We are looking among 9 crystals that contain nickel for one with a density of 8.580 g/cm³, to within 0.200 g/cm³. Each candidate is calculated separately with PBE in the unnamed code. The candidates and their known mean atomic mass are listed in the table below.

| candidate | mean atomic mass (u) |
|---|---|
| MnFeCoNi5 (P4/mmm) | 57.9 |
| CoNiSi4 (Pmmn) | 38.3 |
| Ni4PdSi10 (Immm) | 41.5 |
| VNiAg (Imm2) | 72.5 |
| NiCu3Ag2Sn2 (R3m) | 87.8 |
| Fe4Ni3Pt (Cmmm) | 74.3 |
| ZnNiSn8 (C222) | 107.4 |
| CoNi2Cu4Pt (P4/mmm) | 78.2 |
| NiPtW2 (Pmmm) | 155.4 |

To pick candidates we lean on earlier results for crystals that contain nickel: those with a higher mean atomic mass mostly have a higher density.

1. We start with Fe4Ni3Pt, which gives 10.242 g/cm³.
2. That is too high, so next we take a crystal with a lower mean atomic mass: MnFeCoNi5, whose mean atomic mass is 57.9 u. It gives 8.565 g/cm³.

This is within the tolerance, so the search ends with this crystal after two runs.